Identifying a crystal with the target band gap among crystals of space group Imm2

Which of 12 crystals of space group Imm2 has a band gap of 0.812 eV within 0.200 eV? The band gap is calculated with mBJ in VASP 6.6.1, one candidate at a time. Prior to these calculations, the structures were relaxed with PBEsol.

The mean atomic mass of each candidate is already known:

| candidate | mean atomic mass (u) |
|---|---|
| ZrTiPb2O6 | 64.9 |
| CsInP2S6 | 50.2 |
| CdHg2Te3 | 149.4 |
| BaSrTi2O6 | 41.7 |
| ZnCd2Te3 | 112.2 |
| In3As2N | 84.7 |
| YScAl2O6 | 28.4 |
| Pb5Te2Se2S | 148.1 |
| ZrSi2GeO8 | 29.0 |
| ScAl2InO6 | 31.0 |
| CdHg2S3 | 101.6 |
| CdHg2Se3 | 125.1 |

Earlier results for crystals of space group Imm2 show that those with a higher mean atomic mass mostly have a smaller band gap, which guides the choice.

For the first candidate, ZrSi2GeO8, the band gap is 4.388 eV.

Being too high, the result calls for a higher mean atomic mass. CdHg2Se3, with 125.1 u, gives 0.638 eV.

This result is within tolerance of the target, so this is the crystal sought.